The density of states near the Fermi level of crystals that contain titanium and the search for a target value

Task: find which of 8 crystals that contain titanium has a density of states near the Fermi level of 0.69 states/eV per atom within 0.03 states/eV per atom, calculating the density of states near the Fermi level with PBE in SIESTA for one candidate at a time. Structures: relaxed with r2SCAN before these calculations. The table gives the known mean atomic mass for every candidate.

```
candidate          mean atomic mass (u)
HfTi2CN2 (I4/mmm)                    52
TiTaCu2 (P-6m2)                      89
TiNbAlC (P-3m1)                      45
Ti3Al5 (Pmmm)                        35
Ti2V2Si3Ge (Pm)                      44
TiTaAl2 (P4/mmm)                     71
Ti3Ir (Pm-3n)                        84
TiTaNbC3 (I4mm)                      60
```

Among crystals that contain titanium, a higher mean atomic mass has mostly gone with a higher density of states near the Fermi level in earlier results, and the choice follows this.

First: Ti3Ir, giving 1.38 states/eV per atom. Too high. Next is TiNbAlC, whose mean atomic mass is lower (45 u). Result: 0.31 states/eV per atom. The last two results, joined by a straight line, point to a mean atomic mass near 59 u. TiTaNbC3, at 60 u, comes nearest and gives 0.33 states/eV per atom. The result is too low. TiTaAl2, with the higher mean atomic mass of 71 u, follows and gives 0.68 states/eV per atom. This is the crystal sought. The search took four runs.